For CdTe (zinc blende), the question was which share of Cd replaced by Hg would bring the volume per atom to 34.21 Å³, within 0.02 Å³. Runs with PBEsol in VASP were made to settle it. The available settings were 0, 25, 50 and 75 %, and no calculations were made between or beyond them.

The search started with a run at 75 %, which gave 34.52 Å³. With the first run at the end of the available range and its result too high, every remaining candidate lay on one side. We took 50 % next and obtained 34.43 Å³. Since the last step had not gone far enough, we continued to 0 %, which gave 34.21 Å³. The value was within the tolerance of the target, which ended the search.